For InS (Pnnm), the share of S replaced by Se was sought at which the lattice parameter a equals 4.21 Å to within 0.01 Å, using SIESTA with PBEsol+D3. Calculations are available only at 0, 12.5, 50, 75 and 100 %.

The first setting tested was 50 %, giving 4.33 Å. The value exceeds the target, and with a single point the direction of change is unknown. A second calculation at 100 % gave 4.38 Å. This moved away from the target. The direction was therefore reversed, and 0 % gave 4.20 Å. The target of 4.21 Å is thereby met within the tolerance, and the search was stopped. An exact value of 4.21 Å would be expected at approximately 3.8 %, by interpolation between the runs.